# Searching point defects in crystals that contain oxygen for a target maximum gap near the Fermi level

I look for a maximum gap near the Fermi level of 0.7 eV, within 0.1 eV, among 8 point defects in crystals that contain oxygen. Each candidate is calculated separately with SOGGA in VASP 6.6.1. I start from the changes in volume per atom calculated earlier for each candidate.

```
candidate,crystal structure,defect,change in volume (%)
SrTiO3,I4/mcm,"Ge-doped, cell of 40 atoms",-0.836
CaV2O6,C2/m,"S-doped, cell of 54 atoms",2.278
ZrO2,P2_1/c,"Ni-doped, cell of 24 atoms",-2.039
Bi2SeO2,I4/mmm,"Au-doped, cell of 25 atoms",4.676
Ba2SnO4,I4/mmm,"Bi-doped, cell of 35 atoms",2.471
HfNb3O6,R-3,"Zr-doped, cell of 40 atoms",0.212
MgMoO4,P2/c,"Ta-doped, cell of 24 atoms",1.364
Zn4GeSnO8,F-43m,"Cd-doped, cell of 28 atoms",2.523
```

For point defects in crystals that contain oxygen, I know from earlier results that the maximum gap near the Fermi level is mostly smaller when the change in volume per atom is larger. I pick candidates accordingly.

I begin with Ni-doped ZrO2 and get a maximum gap near the Fermi level of 2.4 eV. The result is above the target, so the next pick has a larger change in volume per atom. That is Cd-doped Zn4GeSnO8, with 2.523 %, and it gives 0.7 eV. This crystal fits, which ends the search.